At which strain along [0001] under uniaxial stress does the mean nearest-neighbour distance of Cd5Te2SeS2 (R3m) reach 2.6247 Å, within 0.0004 Å? Calculations with PET-MAD-S 1.6 in UPET answer this. Only the values -2.25, -1.5, -0.75 and 0 % can be sampled in the calculations.

The first run, at −2.25 %, gives 2.6156 Å. The value is too low at this point. We moved to −1.5 %, since stretching a crystal usually moves its atoms apart. The new value is 2.6179 Å.

The last step went the right way but not far enough. The next run is at 0 %, further on, and gives 2.6246 Å. This value is close enough to the target. The search is complete after three runs.

The following table gives all runs above, in the sequence in which they were made.

```
strain (%)  mean nearest-neighbour distance (Å)
−2.25                                    2.6156
−1.5                                     2.6179
0                                        2.6246
```